# Screening crystals that contain silicon by maximum zone-centre phonon frequency without LO shift

Question: which of the 12 crystals that contain silicon reaches a maximum zone-centre phonon frequency without LO shift of 470.0 cm⁻¹, within 20.0 cm⁻¹? It is answered by calculating one candidate at a time with PET-MAD-S 1.6 in UPET. For all candidates, the mean atomic mass is given below:

```
candidate         mean atomic mass (u)
LaSi2 (I4_1/amd)                    65
Si5GeSnC5 (Cm)                      33
Nb4WSi5 (R-3m)                      70
ZrTi2VSi4 (Pmm2)                    44
TaNbV2Si4 (Pmmm)                    61
Ta3Si5Ge (C2)                       84
Ru3SiGe4 (P3m1)                     78
Si4SnC5 (P3m1)                      29
ZnIr2Si2 (P-3m1)                   101
Hf2NbVSi4 (Pmmm)                    77
SiGe2Sn (Pmm2)                      73
Si5GeSn2 (P3m1)                     56
```

To choose the next candidate, use the trend seen earlier for crystals that contain silicon: those with a higher mean atomic mass mostly have a lower maximum zone-centre phonon frequency without LO shift.

First comes Ta3Si5Ge. Its maximum zone-centre phonon frequency without LO shift is 391.4 cm⁻¹. The result lies below the target, so Hf2NbVSi4, whose mean atomic mass is lower at 77 u, is tried. It gives 376.7 cm⁻¹. With Hf2NbVSi4, the result moved away from the target, which the rule of thumb did not predict. Mean atomic mass is not everything, and the search continues. To bring the value up, LaSi2 is taken next, since its mean atomic mass is lower (65 u). The result is 393.5 cm⁻¹. Too low. Next is Si5GeSn2, chosen for its lower mean atomic mass of 56 u, and it gives 472.2 cm⁻¹. This is the crystal that was looked for, so the search ends here.